The minimum direct gap of Ba2SnO4 (I4/mmm) should come to 5.77 eV, within 0.04 eV. The question is which biaxial strain in the (110) plane achieves this, and PBE0@PBE calculations in GPAW settle it. The crystal structures were relaxed beforehand with PBEsol. Runs were possible at a fixed set of values, namely -3, -1.5, 0, +1.5 and +3 %.

We start at 0 %. The result is 5.49 eV. Too low, then. One point alone does not reveal the direction, so the next run is at -1.5 %. It returns 5.66 eV. Following a straight line through the last two points leads to about -2.5 %. The nearest setting on offer is -3 %, and it yields 5.79 eV. This meets the target closely enough, and the search ends.